Calculations with PBE in Quantum ESPRESSO tell us at which share of Mn replaced by Fe the net spin moment per atom of MnCoP (Pnma) equals 0.73 μB within 0.02 μB. Before these calculations, the crystal structures were relaxed with PBEsol. Only the settings 0, 25, 50, 75 and 100 % are available for a run, and the search stays within them.

We start at 50 % and obtain 0.83 μB.

We need a second point, because the value is too high and one run does not show the way. At 25 % we get 0.90 μB.

Drawing a straight line through the last two results, we expect the target at about 86 %. The closest setting we can use is 75 %, which yields 0.74 μB.

This meets the target of 0.73 μB within the tolerance, after three runs in total.